The task: find the biaxial strain in the (0001) plane at which MoS2 (P6_3/mmc) has a volume per atom of 17.52 Å³, within 0.03 Å³. We calculate with LDA in GPAW. The answer has to come from a fixed set of settings, because runs are possible only at 0, +0.75, +1.5 and +2.25 %.

At 0 %, our first run yields 16.90 Å³. The value so far is too low. Since stretching a crystal usually gives it more volume, we move to +1.5 %, which gives 17.30 Å³. A straight line through the last two runs reaches the target at about +2.32 %. The nearest available setting is +2.25 %, which gives 17.50 Å³. The result matches 17.52 Å³ within the tolerance, which ends the search.

The table below lists every run described above, in the order in which we made them.

```
strain (%),volume per atom (Å³)
0,16.90
1.5,17.30
2.25,17.50
```